### Biaxial strain in the (001) plane as a means to set the mean nearest-neighbour distance of Zn5HgSe6 (Pm)

The aim here is to find the biaxial strain in the (001) plane that gives Zn5HgSe6 (Pm) a mean nearest-neighbour distance of 2.4568 Å, within 0.0007 Å. All runs use Stillinger-Weber, in LAMMPS. The available runs are limited to -1, 0, +1 and +2 %.

The first setting is 0 %. It gives 2.4631 Å. The result so far is too high. Since stretching a crystal usually moves its atoms apart, the next setting is -1 %. It gives 2.4567 Å. With 2.4567 Å at -1 %, the target of 2.4568 Å is reached.